For FeNi3 (Cu3Au type), the share of Ni replaced by Pd is varied until the density equals 10.676 g/cm³ within 0.100 g/cm³. Each run uses EAM in LAMMPS. Only the settings 0, 16.7, 66.7, 83.3 and 100 % are accessible to the calculations.

A first calculation at 16.7 % gives 9.076 g/cm³. The result falls short of the target, and one run gives no direction. The second run, at 83.3 %, yields 10.655 g/cm³. This is within the tolerance of the target, and the search stops after two runs.